# Biaxial strain in its plane required for a target band gap in PtSnSe4 (single layer)

Calculations with PBEsol, carried out in VASP, were used to determine the biaxial strain in its plane at which the band gap of PtSnSe4 (single layer) equals 0.806 eV within 0.006 eV. The search is restricted to the computed settings, namely 0, +0.5, +1 and +2 %.

The search begins at 0 %, where the result is 0.792 eV.

A value that is too low at the outermost setting leaves only one direction open. This was the outcome of the first run, and the search continued with +0.5 %, which gave 0.823 eV. Between the adjacent settings 0 % and +0.5 % the result passes 0.806 eV, but neither setting gives a value within the tolerance. The best available is 0 %, which gives 0.792 eV. Interpolating linearly between the two suggests that the target would be reached near +0.23 %.